### Looking through crystals of three elements for a target value of minimum direct gap

Using GPAW with rSCAN, candidates among 12 crystals of three elements are calculated one by one until one has a minimum direct gap of 2.695 eV, within 0.100 eV.

Already available for all candidates is the mean atomic mass:

| candidate | mean atomic mass (u) |
|---|---|
| CdPbTe2 (P3m1) | 143.70 |
| AlGaSe5 (I-4) | 70.22 |
| KNbO3 (R3m) | 36.00 |
| ZnCdO2 (P3m1) | 52.45 |
| TaCu3S4 (P-43m) | 62.48 |
| AgPO3 (R3m) | 37.37 |
| AgAsO3 (R3m) | 46.16 |
| HfSeO (half-Heusler) | 91.15 |
| AgNO3 (R3m) | 33.97 |
| TiGeO4 (F-43m) | 30.75 |
| GaCuSe2 (I-42d) | 72.80 |
| TiSnF6 (Fm-3m) | 35.07 |

Choice of candidate uses a trend from earlier results: among crystals of three elements, those with a higher mean atomic mass mostly have a smaller minimum direct gap. Starting with TaCu3S4, the minimum direct gap comes out at 2.531 eV. The result is below target. Next comes AgAsO3, whose mean atomic mass is lower at 46.16 u, and it gives 1.038 eV. The rule of thumb fails for AgAsO3: its result lies further off. The mean atomic mass is only a rough guide. To bring the value up, AgNO3 is chosen (mean atomic mass 33.97 u, lower). Result: 2.736 eV. This crystal fits the target, and the search ends after three runs.